## YAs (rock salt): maximum zone-centre phonon frequency without LO shift against pressure

Question: at which pressure does the maximum zone-centre phonon frequency without LO shift of YAs (rock salt) reach 192 cm⁻¹, within 1 cm⁻¹? We answer this with PBE calculations in Quantum ESPRESSO. Only the settings 0, 1.5, 3 and 4.5 GPa are available for runs.

Starting point: 1.5 GPa. This gives 185 cm⁻¹. The value is below the target. To find the direction, a second run is made at 4.5 GPa. The result is 200 cm⁻¹. Drawing a straight line through the last two results gives about 2.9 GPa. The next run is at 3 GPa, the nearest option. The result is 192 cm⁻¹. This value is close enough to the target of 192 cm⁻¹. The search took three runs.

Below is a record of each run. The first row is the first run made.

```
pressure (GPa)  max. phonon at Γ, no LO shift (cm⁻¹)
1.5                                              185
4.5                                              200
3                                                192
```